At which thickness of a film with (001) faces does the surface energy of HfC (rock salt) reach 2.002 J/m², within 0.004 J/m²? We answer this with PBEsol calculations in VASP 6.6.1. We can only run the calculation at 4.6, 6.9, 9.2 and 11.5 Å. No other settings are available.

Our first calculation is at 6.9 Å. It yields 2.015 J/m². This lies above the target. A second run at 9.2 Å shows the direction. It gives 2.004 J/m². This is close enough to 2.002 J/m². The search ends after two runs.